To identify which of 11 crystals of space group Cm has a formation energy of −0.273 eV/atom within 0.040 eV/atom, we calculate the candidates one at a time with PBEsol in CP2K. The following table gives the volume per atom of each candidate as obtained in earlier calculations.

| candidate | volume per atom (Å³) |
|---|---|
| In3SbAsP | 29.83 |
| NbWAsP3 | 15.73 |
| Zr2HfTi4TaSi8 | 15.63 |
| GePb6C | 29.06 |
| Al5NiCu | 14.47 |
| Ge3Sn2Te4Se | 28.47 |
| Ta3SbN4O4 | 13.64 |
| SiGe3 | 22.80 |
| Si4GeSn3 | 26.24 |
| Cd2Cu2SeS3 | 21.67 |
| Au3SiSn3 | 22.85 |

We rely on earlier results for crystals of space group Cm, in which a larger volume per atom mostly accompanies a higher formation energy, to select among the candidates.

A first calculation for Ta3SbN4O4 gives −1.598 eV/atom. Since the result is too low, the next candidate has a larger volume per atom. For Ge3Sn2Te4Se (28.47 Å³), we obtain −0.264 eV/atom. This crystal is the one sought, and the search ends.